Which of 10 crystals that contain oxygen has a density of 4.68 g/cm³, within 0.10 g/cm³? We calculate the density one candidate at a time with HSE06 in the unnamed code.

The table lists the known mean atomic mass of every candidate.

```
candidate  structure  mean atomic mass (u)
MnWO4           P2/c                    50
SrMoTeO6        P312                    45
ZrHfO4            Pc                    56
SrCa4O5         C2/m                    33
P2SeO2        I4/mmm                    35
Mg4VO5          I4/m                    23
VSnO4         Pmn2_1                    39
LaBiO4          C2/c                    69
NbO2            Pbca                    42
Ba3AlO5       I4/mcm                    58
```

Earlier results for crystals that contain oxygen show that a higher mean atomic mass mostly goes with a higher density. This guides the choice.

1. The search begins with VSnO4. The result is 5.34 g/cm³.
2. The value is above the target. We move to a lower mean atomic mass and try P2SeO2 (35 u), which gives 4.70 g/cm³.

This is the crystal we wanted. We stop here.